# CsBiF4 (R-3m): finding the pressure that gives the wanted lattice parameter a

For CsBiF4 (R-3m), at which pressure does the lattice parameter a come to 4.07 Å within 0.01 Å? This is settled by r2SCAN calculations in VASP 6.6.1. The set-up allows 0, 1.5, 3 and 6 GPa only, so any answer has to come from one of these.

First run at 0 GPa: 4.19 Å. 1.5 GPa was chosen next because pressure usually shortens the lattice parameters and the last value was too high. It comes out at 4.16 Å.

On a straight line through the last two results, the target would lie at about 6.0 GPa. The nearest setting to hand is 6 GPa. It gives 4.07 Å. This meets the target of 4.07 Å to within the tolerance, and the search ends.